For Si3Ge3N8 (Cc), the biaxial strain in the (001) plane is varied until the minimum direct gap is 3.817 eV within 0.030 eV. Each run is an r2SCAN calculation in the unnamed plane-wave code. These calculations use structures previously relaxed with PBE. Calculations are available at -0.75, 0, +0.75 and +1.5 % and at no other settings.

The first run, at 0 %, gives 3.658 eV.

Too low. With one point the direction is unknown, so the next run is at −0.75 %, giving 3.818 eV. This is within the tolerance, so the search ends.